**The shear modulus of crystals of space group I4_1/amd that contain silicon and the choice of a crystal**

The search covers 10 crystals of space group I4_1/amd that contain silicon, with a shear modulus of 29.6 GPa, within 5.0 GPa, as the aim. One candidate at a time is calculated with MACE-MPA-0 in MACE. For each candidate the volume per atom is known from earlier calculations and appears in the following table.

| candidate | volume per atom (Å³) |
|---|---|
| SiO2 | 8.94 |
| HfSiO4 | 11.00 |
| ThSiO4 | 13.78 |
| WMoSi4 | 13.54 |
| Si | 15.18 |
| CoPtSi4 | 14.57 |
| CoPdSi4 | 14.42 |
| NbWSi4 | 13.89 |
| SrSi2 | 22.69 |
| VWSi4 | 13.16 |

Among crystals of space group I4_1/amd that contain silicon, a larger volume per atom has mostly come with a lower shear modulus in earlier results, which guides the selection. The calculation for VWSi4, taken first, yields 152.7 GPa. Since the result lies above the target, the next candidate should have a larger volume per atom. The choice is Si (15.18 Å³), giving 45.4 GPa. Since the result is too high, SrSi2 is taken next, with its larger volume per atom of 22.69 Å³. It gives 32.4 GPa. This crystal matches the target, and the search ends here.